The in-plane stress of TaMoN2 (P-3m1) should reach -12.5 GPa, within 1.0 GPa. The biaxial strain in the (10-10) plane needed for this is found from PBEsol calculations in VASP. Calculations are available only at the following settings: -1.6, -0.8, +0.8 and +1.6 %.

The search begins at +0.8 %, with a result of 5.9 GPa.

The result is too high, and because more stretching needs more tensile stress, the next setting is -1.6 %. It yields -12.2 GPa.

The value falls inside the tolerance around the target, -12.5 GPa, and the search ends.